The question is at what share of Se replaced by S the mean nearest-neighbour distance of PbSe (rock salt) reaches 3.109 Å, to within 0.005 Å. It is answered by calculations with PBE in VASP 6.6.1. The set-up allows 0, 25, 50, 75 and 100 % only, so any answer has to come from one of these.

A first calculation at 25 % comes out at 3.086 Å.

The result falls short of the target, but one run alone says nothing about the direction, so 75 % is tried next and gives 3.034 Å.

The last two runs, joined by a straight line, point to roughly 3 %. Running at 0 %, the nearest available, gives 3.111 Å.

That is near enough to 3.109 Å. Search finished after three runs.